**Which of the crystals that contain phosphorus has the Debye temperature we want?**

The search here runs through 15 crystals that contain phosphorus, looking for a Debye temperature of 444.7 K within 9.0 K. Each candidate is calculated in turn with PBEsol, using VASP 6.6.1. As a starting point, here is the volume per atom of each candidate from earlier calculations.

```json
[
  {"candidate": "Al3Ga2AsP4", "structure": "R3m", "volume per atom (Å³)": 20.8},
  {"candidate": "In4SbAs2P", "structure": "R3m", "volume per atom (Å³)": 29.1},
  {"candidate": "Ga4As3P", "structure": "P-43m", "volume per atom (Å³)": 22.0},
  {"candidate": "Al4GaAs3P2", "structure": "I-4m2", "volume per atom (Å³)": 21.8},
  {"candidate": "Ca6As2PI3", "structure": "C2/m", "volume per atom (Å³)": 29.5},
  {"candidate": "CaPd2P2", "structure": "I4/mmm", "volume per atom (Å³)": 16.3},
  {"candidate": "CsK2P", "structure": "Heusler", "volume per atom (Å³)": 32.6},
  {"candidate": "Ba2PCl", "structure": "R-3m", "volume per atom (Å³)": 33.9},
  {"candidate": "AlGaInP3", "structure": "Imm2", "volume per atom (Å³)": 21.9},
  {"candidate": "GaAuAsP", "structure": "Pmm2", "volume per atom (Å³)": 21.5},
  {"candidate": "NaCaP", "structure": "P-62m", "volume per atom (Å³)": 22.2},
  {"candidate": "Ba2BiPO6", "structure": "Fm-3m", "volume per atom (Å³)": 13.4},
  {"candidate": "In2CdSnAs3P", "structure": "Cm", "volume per atom (Å³)": 27.4},
  {"candidate": "SrLiP", "structure": "P6_3/mmc", "volume per atom (Å³)": 21.6},
  {"candidate": "GaIn3As3P", "structure": "R3m", "volume per atom (Å³)": 26.2}
]
```

For crystals that contain phosphorus, earlier calculations suggest that the Debye temperature is mostly lower when the volume per atom is larger. The choice of candidates follows that trend.

The search starts with Al4GaAs3P2, which gives 412.5 K. Below the target, then. Next in line is Al3Ga2AsP4, chosen for its smaller volume per atom of 20.8 Å³, and it gives 450.3 K. That matches the target of 444.7 K, so this crystal is the one sought.